Crystals that contain iridium: picking a crystal with the desired mean nearest-neighbour distance

The target is a mean nearest-neighbour distance of 2.471 Å, with a tolerance of 0.010 Å, among 10 crystals that contain iridium. Each candidate is calculated separately with r2SCAN in VASP.

The mean atomic mass is already known for every candidate and is listed below.

| candidate | mean atomic mass (u) |
|---|---|
| IrBi2 (P2_1/c) | 203.4 |
| IrMoGe2 (P2_1) | 108.4 |
| IrSbS (P2_13) | 115.3 |
| NiIrRu2Si8 (P2/m) | 56.5 |
| VIr3 (Cu3Au type) | 156.9 |
| Pt2Ir2SiGe3 (Pm) | 127.6 |
| IrTeSe (Cm) | 132.9 |
| TaVIr2O8 (Cmm2) | 62.0 |
| TiIr3Ru3Mo (P4mm) | 128.0 |
| ZrIrAs (half-Heusler) | 119.5 |

In earlier results for crystals that contain iridium, the mean atomic mass and the mean nearest-neighbour distance mostly rise together. A higher mean atomic mass therefore points to a larger mean nearest-neighbour distance, and that guides the choice.

The first candidate is VIr3, with a mean nearest-neighbour distance of 2.698 Å. That is too high, so the next pick has a lower mean atomic mass: IrSbS, with 115.3 u. It gives 2.485 Å. The straight line through the two most recent results crosses the target at a mean atomic mass of about 112.6 u. IrMoGe2, at 108.4 u, is the closest candidate left and gives 2.474 Å. That is within the tolerance, so this crystal is the one being looked for.